We seek, among 8 crystals of space group R3m, a crystal whose net spin moment per atom equals 0.69 μB to within 0.02 μB. Each candidate is computed in turn with PBEsol in SIESTA 5.4.2. Geometry relaxation had been carried out with PBE before these calculations. As a starting point, the table below gives the density of states near the Fermi level of each candidate from earlier calculations.

```
candidate   DOS within 0.2 eV of the Fermi level (states/eV per atom)
GaInCuO4                                                         0.33
CoNi2Pd                                                          1.35
Ti2Cr2MoN5                                                       0.35
CoNi2Pt                                                          1.31
HfTi2Cr2N5                                                       0.37
Mn2TeS                                                           0.50
Mn2SbAsO6                                                        0.15
ZrTi2Cr2N5                                                       0.36
```

The choice of candidates relies on a trend from earlier results for crystals of space group R3m: a higher density of states near the Fermi level mostly goes with a larger net spin moment per atom.

The first candidate, GaInCuO4, gives a net spin moment per atom of 0.14 μB. Next is Mn2TeS, whose density of states near the Fermi level of 0.50 states/eV per atom is higher. Its result is 2.43 μB. A straight line through the last two results puts the target at a density of states near the Fermi level of about 0.37 states/eV per atom. Closest among those left is HfTi2Cr2N5 (0.37 states/eV per atom), which gives 0.42 μB. Combining the completed calculations with the search criterion places the density of states near the Fermi level of the sought crystal between 0.37 states/eV per atom and 0.50 states/eV per atom. None of the untested candidates lies within this window. Among the crystals computed so far, HfTi2Cr2N5 came closest, with 0.42 μB.